Using CHGNet 0.3.0+D3(BJ) in the chgnet package, the pressure was adjusted from run to run to bring the lattice parameter a of Ba3Ti2SnO9 (Cmmm) to 5.672 Å, within 0.005 Å. The available settings are limited to 0, 2.5, 5 and 10 GPa.

A first calculation at 0 GPa returns 5.729 Å.

The current value is too high, and pressure usually shortens the lattice parameters. The search therefore continued with 5 GPa, which produced 5.671 Å. That lies close enough to 5.672 Å, and the search stops after two runs.